Task: among 14 crystals that contain magnesium, find one with a minimum direct gap of 3.4 eV, within 0.2 eV. Each candidate is calculated in turn with MS2 in GPAW. Each candidate has a known mean nearest-neighbour distance from earlier calculations. See the table.

\begin{tabular}{lrr}
\hline
candidate & structure & mean nearest-neighbour distance (Å) \\
\hline
MgCdSe2 & P3m1 & 2.59 \\
MgBeSe2 & P3m1 & 2.32 \\
CaMgAsCl & Pmm2 & 2.64 \\
MgSe & wurtzite & 2.57 \\
MgZnSe2 & P3m1 & 2.48 \\
MgZnSeS & P3m1 & 2.43 \\
MgO & rock salt & 2.11 \\
KMgF3 & cubic perovskite & 2.16 \\
CaMgAsBr & Pmm2 & 2.69 \\
MgSO4 & I-4 & 1.56 \\
LiMgAs & half-Heusler & 2.67 \\
MgSiAs2 & I-42d & 2.42 \\
Mg3Te2Se & P3m1 & 2.68 \\
CaMgAsI & Pmm2 & 2.74 \\
\hline
\end{tabular}

We choose by mean nearest-neighbour distance. For crystals that contain magnesium, a larger mean nearest-neighbour distance has mostly gone with a smaller minimum direct gap.

Start with MgSiAs2. The result is 1.6 eV.

The result is below the target. We pick a crystal with a smaller mean nearest-neighbour distance. This is KMgF3, at 2.16 Å. It gives 8.1 eV.

Linear estimate for the mean nearest-neighbour distance: about 2.35 Å. Nearest remaining candidate: MgBeSe2, with 2.32 Å. Result: 3.4 eV.

This crystal fits. The search stops here.